Search over pressure for Mg3SbP (P3m1): the mean nearest-neighbour distance should come to 2.647 Å within 0.004 Å. Calculations: PBEsol, VASP 6.6.1. Only the settings 0, 2, 4 and 6 GPa are open for runs.

Initial setting 0 GPa gives 2.697 Å. Current value: too high. It is known that pressure usually brings the atoms closer together. This points to 4 GPa as the next setting, and it gives 2.645 Å. This is within the tolerance, so the search ends. An interpolation between runs gives about 3.85 GPa for exactly 2.647 Å.